**Search over share of Cd replaced by Zn for a target mean nearest-neighbour distance of CdTe (rock salt)**

For CdTe (rock salt), the share of Cd replaced by Zn is varied until the mean nearest-neighbour distance is within 0.0070 Å of 2.9719 Å. All runs use PBEsol in GPAW. The data set contains runs at 0, 25, 50, 75 and 100 % and at no other settings.

Starting value: 2.9914 Å at 0 %.

Result of the first run, at an extreme setting: too high. Settings on one side are therefore excluded, and 50 % is run next. It gives 2.9138 Å.

Between 0 % and 50 % lies the target. The intermediate setting 25 % gives 2.9564 Å.

The target 2.9719 Å is bracketed but not met. The results for 0 % and 25 %, two neighbouring settings, both miss the tolerance. 25 % is the closer of the two, with 2.9564 Å. A linear fit through both results meets 2.9719 Å at about 14 %.